At which pressure does the mean nearest-neighbour distance of TiRuO3 (R3c) reach 1.9681 Å, within 0.0007 Å? Calculations with PBEsol in GPAW are used to find it. Only the settings 0, 2.5, 5 and 7.5 GPa are available for runs.

Run 1, at 7.5 GPa: 1.9529 Å. The current value is too low. Since pressure usually brings the atoms closer together, the next run uses 5 GPa, which gives 1.9577 Å.

A linear estimate from the last two runs puts the target near −0.4 GPa. The next run is at 0 GPa, the closest setting available, and gives 1.9678 Å. This is within the tolerance, and the search ends after three runs.